Goal: find the thickness of a film with (110) faces that gives Li3Sb (Fm-3m) a mean nearest-neighbour distance of 2.6999 Å, to within 0.0040 Å. Each run is a PBEsol calculation in VASP 6.6.1. We can only run the calculations at 4.6, 6.9, 9.2 and 11.5 Å.

Starting at 6.9 Å yields 2.6915 Å.

That is too low. We need a second point to see the trend and choose 11.5 Å. The result is 2.7171 Å.

The results at 6.9 Å and 11.5 Å bracket the target. The run at 9.2 Å, in between, gives 2.7019 Å.

The result meets the tolerance. We stop here.